We look for the biaxial strain in the (0001) plane that brings the elastic constant C12 of AlN (wurtzite) to 152.00 GPa, within 1.00 GPa, calculating each setting with PBEsol in Quantum ESPRESSO. The settings available for the runs are -1, -0.5, 0, +0.5 and +1 %, and no others.

At 0 %, the first result is 137.21 GPa. Since the value is too low and one run cannot tell the direction, we also run at -1 %. The result is 151.78 GPa. The result matches the target within the tolerance, so we stop here.